Screening crystals that contain oxygen for a given Debye temperature

Which of the 10 crystals that contain oxygen has a Debye temperature of 202.7 K, to within 20.0 K? Calculations with HISS in the unnamed plane-wave code answer this, taking one candidate at a time. Values of mean atomic mass, already known for all candidates, are as follows.

| candidate | mean atomic mass (u) |
|---|---|
| Ti2SiGeO8 (I-4m2) | 27 |
| SiGeSn2O8 (I-4m2) | 39 |
| Cd2SeO (P-4m2) | 80 |
| CaSiO3 (cubic perovskite) | 23 |
| VSnO4 (Cmmm) | 39 |
| Y3InO (Pm-3m) | 80 |
| Y3AlO (Pm-3m) | 62 |
| SrCaGe2O6 (Pmma) | 37 |
| HfSnO4 (Cmmm) | 60 |
| HfZn2SiO6 (R3) | 43 |

In earlier results for crystals that contain oxygen, the Debye temperature mostly falls as the mean atomic mass rises: a higher mean atomic mass goes with a lower Debye temperature. The candidates are chosen accordingly. Starting with Ti2SiGeO8, the calculated Debye temperature is 694.7 K. The value is above the target, which calls for a higher mean atomic mass. Y3AlO, at 62 u, gives 407.0 K. The result exceeds the target. The next candidate has a higher mean atomic mass: Cd2SeO (80 u), giving 210.9 K. This crystal is the one sought, and the search ends after three runs.